Tuning the lattice parameter c of Sr2CeSnO6 (P4/mmm) by pressure

This brief looks for the pressure at which Sr2CeSnO6 (P4/mmm) has a lattice parameter c of 4.18 Å, to within 0.01 Å. The calculations use PET-OMat-S+D3(BJ) and are run with UPET. For reference, the available settings are 0, 3, 6 and 9 GPa, and no others.

A first run is made at 6 GPa. The result is 4.20 Å. The value so far is too high. Since pressure usually shortens the lattice parameters, the next run moves to 9 GPa, which gives 4.18 Å. This lies within the tolerance, so the search ends after two runs.